The target is a lattice parameter a of 4.15 Å, within 0.05 Å. There are 12 crystals with the cubic perovskite structure to choose from. Candidates are calculated one by one, using vdW-DF-C09 in SIESTA 5.4.2.

The mean atomic mass is already available for all candidates. The table gives it.

```
candidate  mean atomic mass (u)
KNbO3                     36.00
HfPbO3                    86.74
SrTiO3                    36.70
BaTaO3                    73.26
KCdCl3                    51.57
BaTiO3                    46.64
YGaO3                     41.33
NaNbO3                    32.78
BaNbO3                    55.65
PbZrO3                    69.28
TlCdCl3                   84.63
RbNbO3                    45.27
```

Earlier results cover crystals with the cubic perovskite structure. In them, the lattice parameter a is mostly larger where the mean atomic mass is higher. This helps decide which candidate to try. The search begins with NaNbO3. The lattice parameter a is 3.96 Å. The value falls short. So the search moves to a higher mean atomic mass. Next is YGaO3, with 41.33 u. It yields 3.81 Å. YGaO3 shows the limits of the guide. Its result is further from the target. The mean atomic mass does not explain everything. The search goes on. Since the result lies below the target, we turn to a crystal with a higher mean atomic mass, namely BaNbO3 at 55.65 u. It gives 4.08 Å. That is too low. So the next crystal should have a higher mean atomic mass. The choice is PbZrO3, with a mean atomic mass of 69.28 u. It gives 4.16 Å. That is close enough to 4.15 Å. So this crystal is the answer. It took four runs.